Using VASP 6.6.1 and PBEsol, we sought the share of Pt replaced by Pd at which the density of states near the Fermi level of LiCdPt6 (P4/mmm) comes to 0.76 states/eV per atom, with a tolerance of 0.01 states/eV per atom. No setting other than 0, 25, 58.3, 83.3 and 100 % can be run.

Starting at 100 %, we obtain 0.84 states/eV per atom. With the first run at an extreme setting and its value too high, the search can only continue to one side. 83.3 % gives 0.80 states/eV per atom. A linear estimate from the last two runs puts the target at about 67 %, so we run the closest setting, 58.3 %, and get 0.79 states/eV per atom. The step helped but fell short. A run further on, at 0 %, gives 0.72 states/eV per atom. A straight line through the last two runs reaches the target near 33 %. The nearest available setting, 25 %, gives 0.76 states/eV per atom. That is within tolerance, so no further run is needed. The search took five runs.